Out of 15 crystals of space group Amm2, one with a mean nearest-neighbour distance of 2.4552 Å is sought, within 0.0300 Å. Each candidate is calculated in turn with PBEsol in Quantum ESPRESSO 7.5.

The known mean atomic masses of the candidates are listed below.

| candidate | mean atomic mass (u) |
|---|---|
| CdGeP2 | 61.75 |
| HfPN3 | 50.30 |
| Ni2Pd3PtSi3 | 79.55 |
| GaIn3AsP3 | 72.75 |
| Ti2S3O | 34.65 |
| Mg4H7F | 10.27 |
| TaNbN2 | 75.47 |
| TaNbW2Mo2 | 138.91 |
| Zr2HfTiS8 | 55.44 |
| Co2PdPt3Si3 | 99.31 |
| FeNi2MoP2 | 55.19 |
| Hg4SiPbP4 | 116.15 |
| Y3Sc6GaN10 | 37.31 |
| La2Zn6Ge2Sn | 84.92 |
| BaZr2PbO6 | 62.30 |

Previous results for crystals of space group Amm2 suggest a link: a higher mean atomic mass mostly comes with a larger mean nearest-neighbour distance. The choice of candidates follows this.

FeNi2MoP2 is calculated first. The result is 2.2407 Å. The value lies below the target, so the next candidate needs a higher mean atomic mass. La2Zn6Ge2Sn, with 84.92 u, gives 2.6510 Å. A straight line through the last two results puts the target at a mean atomic mass of about 70.73 u. Of the remaining candidates, GaIn3AsP3 comes nearest, with 72.75 u, and gives 2.4624 Å. This is the crystal the search was aiming for.